Among 15 crystals of space group P3m1, we look for one with a band gap of 1.39 eV, within 0.04 eV. We calculate candidates one by one with B3LYP in VASP. Before these calculations, we relax the crystal structures with PBE+D3(BJ). Below we list the mean atomic mass of the candidates, known beforehand.

| candidate | mean atomic mass (u) |
|---|---|
| Mo2Se3S | 76.81 |
| HfSnSe3S | 94.36 |
| In4Se3S | 91.03 |
| ZrSnSe2S2 | 72.00 |
| Zr2SeS3 | 59.60 |
| Sn4Se3S5 | 72.67 |
| Hf3Se2S4 | 91.29 |
| PtSnSe2S2 | 89.31 |
| GaIn3Se3S | 85.39 |
| Ga4Se3S | 68.48 |
| GaIn3Te2Se2 | 103.42 |
| GaIn3Se4 | 91.26 |
| Zr2Sn3Se5S5 | 72.92 |
| Ga3InTeSe3 | 86.06 |
| Al4Se3S | 47.11 |

For crystals of space group P3m1, earlier results link a higher mean atomic mass to a smaller band gap in most cases. We let this steer the search.

Our first choice, GaIn3Se4, yields 1.46 eV. The value is too high. Next comes HfSnSe3S, whose mean atomic mass of 94.36 u is higher, and it gives 1.38 eV. So this is the crystal we want. The search takes two runs in total.